Search over pressure for a given lattice parameter a of GaIn3Sb2P2 (Cmm2)

The question addressed here is at which pressure the lattice parameter a of GaIn3Sb2P2 (Cmm2) comes to 8.41 Å, allowing a deviation of 0.01 Å. Calculations with PBEsol, run in the unnamed plane-wave code, are used to answer it. Because runs are possible only at 0, 1, 2, 3 and 4 GPa, any setting outside this list lies beyond what the data set can address.

The search begins at 0 GPa, where the result is 8.56 Å. The result up to here was too high. Given that pressure usually shortens the lattice parameters, the appropriate next setting was 2 GPa, and it gave 8.46 Å. From a straight line through the previous two points, the target should lie at about 3.0 GPa. The run at 3 GPa, the closest setting available, returns 8.41 Å. That result lies close enough to the target of 8.41 Å, and no further runs were needed.